Our target is a transverse speed of sound of 2.597 km/s, with a tolerance of 0.080 km/s, somewhere among 13 crystals that contain germanium. We calculate the candidates one by one with PET-OMat-S in UPET. To guide the choice, here is the mean atomic mass of every candidate, known before the search.

```
candidate              mean atomic mass (u)
MnFe2Ge (Heusler)                      59.8
ZrPdGe (half-Heusler)                  90.1
Co4SiGe3 (Pm)                          60.2
Mn4GeTe5 (R-3m)                        93.0
ZrHfTi2Si4Ge4 (P2)                     64.0
Co5Ni2SiGe3 (P-6m2)                    59.8
Ba2Zr2Ge3O12 (R-3)                     45.6
Hf2Si3Ge (C2)                          85.6
Zn3Pd3GeSn (Pm)                        88.3
Si5Ge2Sn (Amm2)                        50.5
Au2GeTe3 (Imm2)                       141.6
Ca6SiGeN2 (Fm-3m)                      36.9
Ta3Si5Ge (Cm)                          84.0
```

Earlier results for crystals that contain germanium show that those with a higher mean atomic mass mostly have a lower transverse speed of sound. This guides which candidate to try next. The first candidate is Hf2Si3Ge, and its transverse speed of sound comes out as 3.179 km/s. That is too high, so the next candidate has a higher mean atomic mass: Mn4GeTe5, with 93.0 u. It gives 2.005 km/s. Drawing a straight line through the last two results, we expect the target near a mean atomic mass of 89.3 u. The closest remaining candidate is ZrPdGe at 90.1 u, which gives 2.568 km/s. That is close enough: ZrPdGe gives 2.568 km/s. The search took three runs.